# Identification of a crystal with a specified elastic constant C33 among crystals of space group P-6m2

The aim is to identify, among 11 crystals of space group P-6m2, one with an elastic constant C33 of 833 GPa within 20 GPa. The candidates are calculated one after the other with MACE-MPA-0 in MACE. For each candidate, the volume per atom has already been calculated. The values are given below.

| candidate | volume per atom (Å³) |
|---|---|
| TaW4C5 | 10.48 |
| InAgSn2 | 27.07 |
| ZrMoCS | 13.98 |
| ZrHf7N8 | 11.74 |
| LuZrHf2 | 24.08 |
| Co6RuW | 11.57 |
| NbCo6Mo | 11.87 |
| Nb4As2O | 16.42 |
| Nb2P3 | 16.40 |
| MgIn2SiO6 | 11.84 |
| GaPd4Ge | 15.24 |

For crystals of space group P-6m2, a larger volume per atom has mostly been found to go with a lower elastic constant C33 in earlier results, and the choice of the next candidate is guided accordingly.

As the first candidate, GaPd4Ge is taken. Its elastic constant C33 comes out as 197 GPa. This result is too low, so a crystal with a smaller volume per atom is taken next: TaW4C5, with a volume per atom of 10.48 Å³. It gives 834 GPa. Since this value lies within the tolerance, the crystal is identified as the one that was sought, two runs having been made in all.